This study seeks the strain along a shortest lattice vector under uniaxial stress that brings the band gap of Ga2TeSe (single layer) to 1.25 eV, within 0.01 eV, by means of PBE calculations with GPAW. The set of settings at which runs were possible comprises 0, +1.5, +3 and +4.5 % and no others.

An initial calculation at +4.5 % yields 1.06 eV. A result that is too low at the outermost setting leaves only one direction open. The subsequent run therefore used +1.5 %, for which the value was 1.18 eV.

A linear estimate from the last two runs gives about −0.3 %. The nearest setting that can be used is 0 %, yielding 1.25 eV. With this result inside the tolerance, the search is complete after three runs in total.

A summary of all runs, arranged in the order in which they were made, is provided below.

<table>
<tr><th>strain (%)</th><th>band gap (eV)</th></tr>
<tr><td>4.5</td><td>1.06</td></tr>
<tr><td>1.5</td><td>1.18</td></tr>
<tr><td>0</td><td>1.25</td></tr>
</table>